**Si3Ge3N8 (Imm2): adjusting biaxial strain in the (001) plane to reach a set density**

To find the biaxial strain in the (001) plane at which the density of Si3Ge3N8 (Imm2) comes to 5.237 g/cm³ within 0.010 g/cm³, we ran PBE calculations in VASP. The possible settings were -2, -1, 0, +1 and +2 %, and runs were restricted to these.

Starting at -1 %, we obtained 5.340 g/cm³. Because stretching a crystal usually lowers its density and the last result was too high, the next setting followed directly: +1 %. Its run gave 5.210 g/cm³. With the target between the runs at -1 % and +1 %, we chose 0 % from the range between them. The result was 5.275 g/cm³. No setting met the target. 0 % and +1 % are neighbours among the available settings and their results bracket 5.237 g/cm³, but neither was within the tolerance. The closest was +1 %, with 5.210 g/cm³. A straight line between the two results reaches the target at about +0.6 %.